The density of ScIrSi3 (I4mm) was calculated with UPET 0.3.1 at the PET-OMat-S level for several values of the strain along [110] under uniaxial stress, until a value of 6.49 g/cm³ was reached within 0.01 g/cm³. The search is limited to the values 0, +1.5, +3 and +4.5 %, at which calculations can be performed.

The first calculation, performed at +3 %, yielded 6.42 g/cm³. The value obtained so far was too low. Since stretching a crystal usually lowers its density, the search moved to 0 %, which gave 6.49 g/cm³. With this value, the target is reproduced within the tolerance, and the search was terminated.